Our goal is a crystal with an effective hole mass of 0.17 mₑ, allowing 0.04 mₑ either way. There are 10 crystals of space group Pm-3m to choose from, and each calculation, done with PBE in PySCF 2.15.1, covers one of them. All crystal structures were first relaxed with PBEsol, and the calculations were then done on those structures.

We start from the band gap of the candidates, which earlier calculations provide:

| candidate | band gap (eV) |
|---|---|
| Ba3PbSe4 | 1.5 |
| BaPb3Te4 | 0.7 |
| Ca3PCl3 | 1.8 |
| BaPb3Se4 | 0.4 |
| Ca3AsN | 0.6 |
| Ca3PH3 | 2.2 |
| Ba3PbTe4 | 0.9 |
| Ba4TeSe3 | 1.8 |
| Ca3PF3 | 2.3 |
| Na3LiH4 | 3.7 |

This trend holds for crystals of space group Pm-3m in earlier results: a larger band gap mostly comes with a larger effective hole mass. It helps us decide which candidate to try.

We start with BaPb3Se4, which gives 0.12 mₑ.

This is too low, so a crystal with a larger band gap is chosen next: Ca3AsN, with a band gap of 0.6 eV. It gives 0.20 mₑ.

This crystal fits the target, and the search is done.